This search goes through 8 crystals with the wurtzite structure, one at a time, until one shows a Fermi velocity of 2.3 ×10⁵ m/s within 0.1 ×10⁵ m/s. Method: PBE in CP2K. Before these runs, all structures were relaxed using PBEsol. Known mean atomic mass of each candidate:

```
candidate  mean atomic mass (u)
WC                         97.9
TiS                        40.0
MnN                        34.5
WN                         98.9
VN                         32.5
NbN                        53.5
ScTe                       86.3
WP                        107.4
```

Guide for the choice: in earlier results for crystals with the wurtzite structure, mean atomic mass and Fermi velocity mostly rise together, a higher mean atomic mass with a higher Fermi velocity.

The first candidate is NbN. Its Fermi velocity comes out as 3.4 ×10⁵ m/s. Since the value is too high, VN is tried next for its lower mean atomic mass of 32.5 u. It gives 2.3 ×10⁵ m/s. Found after two runs: this crystal is within the tolerance of the target value.